I looked for a crystal among 11 crystals that contain molybdenum with an elastic constant C33 of 733.5 GPa, give or take 20.0 GPa. Each candidate was calculated in turn with PBEsol in the unnamed code. The volume per atom of each candidate is already known from earlier calculations, and I list it in the table below.

<table>
<tr><th>candidate</th><th>structure</th><th>volume per atom (Å³)</th></tr>
<tr><td>V6Mo</td><td>R-3</td><td>13.3</td></tr>
<tr><td>TaW2Mo3</td><td>P4/mmm</td><td>15.8</td></tr>
<tr><td>TaMo2CN2</td><td>P-6m2</td><td>10.2</td></tr>
<tr><td>TaWMoP3</td><td>R3</td><td>14.6</td></tr>
<tr><td>NbMoSi</td><td>P-62m</td><td>15.1</td></tr>
<tr><td>WMoSi2Ge2</td><td>P4/mmm</td><td>14.1</td></tr>
<tr><td>ZrMoN2</td><td>P-3m1</td><td>10.8</td></tr>
<tr><td>Mo2SbAs</td><td>P-6m2</td><td>17.4</td></tr>
<tr><td>CoNi2Mo2Si4</td><td>P3m1</td><td>13.7</td></tr>
<tr><td>TaWMoN3</td><td>P3m1</td><td>10.2</td></tr>
<tr><td>TiNb2MoN4</td><td>P3m1</td><td>10.2</td></tr>
</table>

In earlier results for crystals that contain molybdenum, the elastic constant C33 is mostly lower when the volume per atom is larger. This trend guides the choice.

For CoNi2Mo2Si4, the first one I calculated, the elastic constant C33 is 292.9 GPa.

Since the result is below the target, I picked TaMo2CN2, with a smaller volume per atom of 10.2 Å³. Its result is 858.9 GPa.

Linear estimate: volume per atom of about 11.0 Å³. Nearest candidate left: ZrMoN2 (10.8 Å³), result 713.6 GPa.

This crystal fits the target within the tolerance, and I stopped the search after three runs.